**Matching a required band gap among crystals that contain gallium**

The search covers 10 crystals that contain gallium for a band gap of 0.580 eV ± 0.050 eV. Each candidate is calculated separately with PBE in VASP 6.6.1.

Earlier calculations give the volume per atom for each candidate:

| candidate | volume per atom (Å³) |
|---|---|
| Na2GaCoO4 (P-3m1) | 10.2 |
| Ga7SbAs7P (Cm) | 24.1 |
| Al2Ga7InAs10 (Pm) | 24.2 |
| Ba2TaGaO6 (P4/mmm) | 13.7 |
| GaAgSeS (I2_12_12_1) | 23.8 |
| Zn2GaIn3O8 (R-3m) | 12.7 |
| AlGa3In2As3P3 (P1) | 24.0 |
| Ga3In2As5 (R3m) | 26.1 |
| GaAgO2 (P3m1) | 14.0 |
| Ga6P5N (P31m) | 19.0 |

Earlier results for crystals that contain gallium show that those with a larger volume per atom mostly have a smaller band gap. This guides the choice of the next candidate.

First run: Ga3In2As5, giving 0.000 eV.

Ga6P5N follows, chosen for its smaller volume per atom of 19.0 Å³. Result: 0.569 eV.

With this result inside the tolerance, this crystal is the answer. The search ends.